We want a maximum zone-centre phonon frequency without LO shift of 194 cm⁻¹ for CoNiTe2 (P-3m1), within 2 cm⁻¹. The setting to change is the strain along [0001] under uniaxial stress. All runs are PBE calculations in VASP. Only a fixed set of settings can be used. These are -2, -1, 0, +1 and +2 %.

We start at 0 %. The result is 206 cm⁻¹. This lies above the target. A second run at +2 % shows the direction. It gives 185 cm⁻¹. Fit a straight line to the last two points. It predicts the target at about +1.1 %. So we try +1 %, which gives 195 cm⁻¹. That is within the tolerance, so the search stops here.